The question here: at what biaxial strain in the (0001) plane does the volume per atom of Si3Ge (P3m1) reach 19.9 Å³, within 0.1 Å³? We answer it with PBEsol calculations in GPAW 26.7.0. Calculations can be done at -2.4, -1.2, 0, +1.2 and +2.4 % and at no other settings.

Our first calculation is at 0 %, and it gives 20.7 Å³. We are too high at the moment. Recall that stretching a crystal usually gives it more volume. Following that, we try -2.4 % next, which gives 19.9 Å³. That meets the target, so we stop after two runs.